I wanted to find which of 12 films with (110) faces that contain oxygen has an electron affinity of 3.46 eV, within 0.20 eV, calculating the electron affinity for one candidate at a time with HSE06@PBE in GPAW 26.7.0. The geometries come from a prior relaxation with PBE. For each candidate, the band gap from earlier calculations is as follows.

| candidate | crystal structure | film | band gap (eV) |
|---|---|---|---|
| HfSnO4(110) | C2/m | 11.3 Å | 4.09 |
| SnSiO4(110) | I4_1/amd | 11.6 Å | 3.39 |
| Si5S8O2(110) | – | 10 Å, O at the surface | 4.40 |
| Y2Si2O7(110) | C2/m | 16.3 Å | 5.89 |
| MgO(110) | rock salt | 6.0 Å | 3.56 |
| SiGeO4(110) | I4_1md | 4.4 Å | 4.82 |
| Al2O3(110) | C2/m | 8.6 Å | 4.95 |
| ZnBeO2(110) | I-42d | 9.1 Å | 4.41 |
| HfO2(110) | I4_1/amd | 7.1 Å | 5.01 |
| ZrHfO4(110) | I4_1/a | 5.4 Å | 4.77 |
| Li2O(110) | antifluorite | 8.2 Å | 4.78 |
| GeSnO4(110) | I4_1md | 7.0 Å | 3.12 |

Earlier results for films with (110) faces that contain oxygen show that those with a larger band gap mostly have a smaller electron affinity. I use this to guide the choice.

I started with Si5S8O2(110) and obtained 4.00 eV. To bring the value down, I picked ZrHfO4(110), with a larger band gap (4.77 eV), and got 1.90 eV. Linear estimate: band gap of about 4.50 eV. Nearest remaining candidate: ZnBeO2(110), 4.41 eV. Result: 3.36 eV. This crystal is the one I was looking for.